### Thickness of a film with (110) faces and the electron affinity of MgO (rock salt)

We seek the thickness of a film with (110) faces for which the calculated electron affinity of MgO (rock salt) equals 1.992 eV within 0.009 eV. All runs use PBE0@PBE in GPAW. All calculations used structures previously relaxed with PBE. Only the settings 6, 9, 12 and 15 Å can be computed.

The search starts at 12 Å. The result there is 2.008 eV.

The value is above the target. Since a single point gives no direction, a second run follows at 15 Å. It gives 1.986 eV.

The answer is therefore 15 Å, which gives 1.986 eV. The search required two runs.